**Finding the biaxial strain in the (100) plane that gives Ta2O5 (Cmmm) a target volume per atom**

Question: at which biaxial strain in the (100) plane does the volume per atom of Ta2O5 (Cmmm) reach 14.21 Å³, within 0.01 Å³? Calculations with PBE in Quantum ESPRESSO answer it. Runs are possible only at -0.5, 0, +0.5 and +1 %.

The search starts at +0.5 %, which gives 14.12 Å³.

The value so far is too low. Since stretching a crystal usually gives it more volume, the next run uses +1 %, which gives 14.21 Å³. This is within tolerance of the target, so the search ends.